We are looking among 11 crystals that contain gallium for one with an effective hole mass of 0.696 mₑ, give or take 0.020 mₑ. Candidates are calculated one by one with PBE in VASP 6.6.1.

From earlier calculations, the candidates have the following values of band gap:

| candidate | band gap (eV) |
|---|---|
| Al3Ga2InSb6 (C2) | 0.360 |
| Al3GaSe6 (R3) | 0.407 |
| AlGaB2N4 (Pm) | 3.829 |
| MgGa2N2 (R-3m) | 1.403 |
| AlGa2In3AsP5 (P1) | 0.705 |
| AlGa2In3P6 (P3m1) | 0.469 |
| Al2Ga6As7P (Cm) | 0.606 |
| Al3Ga2BN6 (Cm) | 3.256 |
| Al2Ga3In3N8 (Cm) | 0.753 |
| Y4Sc2GaInN8 (Pm) | 0.757 |
| AlGaIn2Te2S2 (C2) | 0.488 |

The choice is guided by earlier results for crystals that contain gallium, where a larger band gap usually came with a larger effective hole mass.

We start with Al2Ga6As7P. Its effective hole mass is 0.106 mₑ.

That is too low, so we move to a crystal with a larger band gap: Al3Ga2BN6, at 3.256 eV. It gives 0.694 mₑ.

This crystal fits the requirement, which wraps up the search after two runs.